Screening films with (001) faces for a target net spin moment per atom

Among 9 films with (001) faces, we look for one whose net spin moment per atom is 0.175 μB, give or take 0.040 μB, using LDA in SIESTA to calculate one candidate after another. The structures themselves come from an earlier relaxation with PBEsol.

Earlier calculations give the density of states near the Fermi level of each candidate, as listed below.

```
candidate      crystal structure                     film  DOS within 0.2 eV of the Fermi level (states/eV per atom)
MnGaFeAs(001)               P2_1                   14.0 Å                                                       0.88
BaSrVO4(001)                   –  13 Å, Ba at the surface                                                       0.32
CoRuSiGe(001)               P2_1                   14.1 Å                                                       0.84
Fe2Si(001)                I4/mmm                    4.4 Å                                                       1.16
SrCaVO4(001)                   –  13 Å, Ca at the surface                                                       0.40
MgCo2O3(001)                   –  12 Å, Mg at the surface                                                       1.22
Co2Ni3(001)                 Immm                    6.1 Å                                                       1.26
Sr2VO4(001)                    –  13 Å, Sr at the surface                                                       0.36
FeB(001)                    Pnma                    5.9 Å                                                       0.63
```

A pattern from earlier results for films with (001) faces helps here: those whose density of states near the Fermi level is higher mostly have a net spin moment per atom that is larger.

1. The first candidate is Co2Ni3(001), with a net spin moment per atom of 1.124 μB.
2. The value is above the target, so the next choice is SrCaVO4(001), with a lower density of states near the Fermi level of 0.40 states/eV per atom, and it gives 0.101 μB.
3. Since the result is too low, the search turns to FeB(001), whose density of states near the Fermi level is higher at 0.63 states/eV per atom. Its result is 0.859 μB.

With a target of 0.175 μB, the search comes up empty. Judging by the results and the rule that shaped the search, a suitable crystal would need a density of states near the Fermi level between 0.40 states/eV per atom and 0.63 states/eV per atom. Among the candidates not yet tried, none lies in that band. The nearest result remains that of SrCaVO4(001), at 0.101 μB.